We want to know at which pressure the mean nearest-neighbour distance of Al3Ni9C (P4/mmm) comes to 2.212 Å, allowing 0.002 Å either way. MACE-MPA-0 calculations in MACE will tell us. In this exercise, calculations are limited to 0, 3, 6 and 9 GPa.

We start at 0 GPa and get 2.235 Å. The current value is too high. We know that pressure usually brings the atoms closer together. That points to 6 GPa as the next setting, and it gives 2.215 Å. We are closer now, but still short of the target. Going further to 9 GPa gives 2.207 Å. The target of 2.212 Å sits between the results for 6 GPa and 9 GPa, but no setting lies between these two, and neither result is within the tolerance. The closest is 6 GPa, with 2.215 Å. A straight line through both results hits the target at about 7.1 GPa.

The table gives the complete set of runs described above, from first to last.

| pressure (GPa) | mean nearest-neighbour distance (Å) |
|---|---|
| 0 | 2.235 |
| 6 | 2.215 |
| 9 | 2.207 |